**Selection of a crystal with a given longitudinal speed of sound from crystals of three elements**

Which of 11 crystals of three elements has a longitudinal speed of sound of 3.305 km/s, within 0.010 km/s? The longitudinal speed of sound is calculated with bond-order in LAMMPS 22 Jul 2025, one candidate at a time. In the following table, the volume per atom known from earlier calculations is shown for each candidate.

| candidate | volume per atom (Å³) |
|---|---|
| ZnCdTe2 (P-4m2) | 30.6 |
| Cd2TeSe (P-4m2) | 30.6 |
| Cd4TeSe3 (P-43m) | 29.1 |
| Zn5CdTe6 (P31m) | 28.4 |
| Cd2TeSe (P3m1) | 30.7 |
| Cd2TeSe (R3m) | 30.7 |
| ZnCd4Te5 (R3m) | 32.7 |
| ZnCdTe2 (P3m1) | 30.7 |
| Cd6TeSe5 (R3) | 28.5 |
| ZnCd4Te5 (Imm2) | 32.6 |
| Zn2CdTe3 (C222_1) | 29.5 |

Earlier results for crystals of three elements show that a larger volume per atom mostly goes with a lower longitudinal speed of sound. This is used to guide the choice of candidates.

The first candidate is Zn5CdTe6, and its longitudinal speed of sound comes out as 3.727 km/s. As the value lies above the target, ZnCd4Te5 (R3m) is selected, having a larger volume per atom of 32.7 Å³. It gives 3.275 km/s. By a straight line through the last two points, the target lies near a volume per atom of 32.4 Å³. ZnCd4Te5 (Imm2), with 32.6 Å³, comes closest and gives 3.299 km/s. This is the crystal that was sought, and the search ends after three runs.